Among 9 crystals of space group Pm, we look for a minimum direct gap of 0.6 eV. A deviation of up to 0.1 eV is accepted. Candidates are calculated one by one with optB88-vdW, using CP2K. The structures used here come from an earlier relaxation with PBE+D3(BJ). The table below gives the mean atomic mass of all candidates. These values are known beforehand.

```
candidate   mean atomic mass (u)
MoTeSe                     100.8
WMoSe2S2                    83.6
Au2PH2Cl                    77.1
Ag2PH2Cl                    47.4
W3MoSe4S4                   91.0
Bi3SbTe5Se                 146.6
MgSnO2                      43.8
ZrHfSn2S8                   63.6
Sb8Te3Se9                  103.4
```

In crystals of space group Pm, mean atomic mass and minimum direct gap mostly move in opposite directions: a higher mean atomic mass goes with a smaller minimum direct gap. Earlier results show this, and we use it here.

The first candidate is W3MoSe4S4. Its minimum direct gap comes out at 1.2 eV. Too high. We move to a higher mean atomic mass and pick Bi3SbTe5Se, whose mean atomic mass is 146.6 u. This gives 0.3 eV. Since the result is too low, we choose a crystal with a lower mean atomic mass. This is Sb8Te3Se9, at 103.4 u. Its result is 0.6 eV. The result is within the tolerance of the target. We have found the crystal.